The question is at which pressure the volume per atom of ZrHf2N2 (R3m) reaches 13.53 Å³, within 0.03 Å³. Calculations with PBEsol in VASP 6.6.1 answer it. Runs are available only at 0, 2.5, 5 and 10 GPa.

Starting at 10 GPa, the calculation gives 13.19 Å³. So far the result is too low. Because pressure lowers the volume per atom, the search moved to 5 GPa. That run gave 13.46 Å³.

The step went the right way. It did not reach the target, so 2.5 GPa is next. It gives 13.61 Å³. No setting meets the target of 13.53 Å³. The two neighbouring settings 2.5 GPa and 5 GPa give results on either side of it. Both miss the tolerance. The best available setting is 5 GPa, which gives 13.46 Å³. Linear interpolation puts the target near 3.8 GPa.